### Tuning the minimum direct gap of InPO4 (Pnma) by strain along [010] under uniaxial stress

For InPO4 (Pnma) we search for the strain along [010] under uniaxial stress that gives a minimum direct gap of 3.77 eV within 0.01 eV. Each run is an r2SCAN calculation in VASP. Runs are possible only at -2.4, -1.2, 0, +1.2 and +2.4 %.

At 0 % the result is 3.85 eV.

We are above the target and do not yet know which way to move. So the next run is at -2.4 %, which gives 3.97 eV.

The linear estimate from the two latest results is about +1.6 %. At +1.2 %, the nearest available setting, the result is 3.77 eV.

That is close enough to 3.77 eV to count, so the search ends after three runs.

To keep the record complete, every run described above appears in the table below, earliest first.

| strain (%) | minimum direct gap (eV) |
|---|---|
| 0 | 3.85 |
| -2.4 | 3.97 |
| 1.2 | 3.77 |